I need the pressure at which Cu (fcc) has a Fermi velocity of 10.98 ×10⁵ m/s, with a tolerance of 0.01 ×10⁵ m/s. To find it I ran PBE+D3(BJ) calculations in Quantum ESPRESSO at several settings. My runs are limited to 0, 4, 8 and 16 GPa.

My first setting was 0 GPa, which gives 10.94 ×10⁵ m/s. I began at one end of the available settings. The value was too low, so the only settings left to try were on one side, and I continued with 8 GPa. It gave 11.07 ×10⁵ m/s.

A linear estimate from the last two points puts the target near 2.5 GPa. I ran the closest setting, 4 GPa, and got 11.01 ×10⁵ m/s. I found no setting that works. 0 GPa and 4 GPa are adjacent settings whose results bracket 10.98 ×10⁵ m/s, yet both miss it by more than the tolerance. The nearer one is 4 GPa, at 11.01 ×10⁵ m/s. Linear interpolation puts the target at roughly 2.3 GPa.

All runs from the steps above appear below in chronological order.

| pressure (GPa) | mean Fermi velocity (×10⁵ m/s) |
|---|---|
| 0 | 10.94 |
| 8 | 11.07 |
| 4 | 11.01 |